Target transverse strain of SiGeO4 (Cmmm) via control of strain along [100] under uniaxial stress

Objective: find the strain along [100] under uniaxial stress at which the transverse strain of SiGeO4 (Cmmm) reaches 0.111 % within 0.020 %. Each run is a revPBE+D3(BJ) calculation in CP2K. Runs are available only at the following settings: -2, -1, +1 and +2 %.

Starting at +1 %, the result is -0.105 %. The current result is too low. It is known that a crystal that is stretched in one direction usually shrinks across it. Accordingly, -1 % is chosen next. Result: 0.118 %. This value lies within the tolerance around the target of 0.111 %, so the search stops here.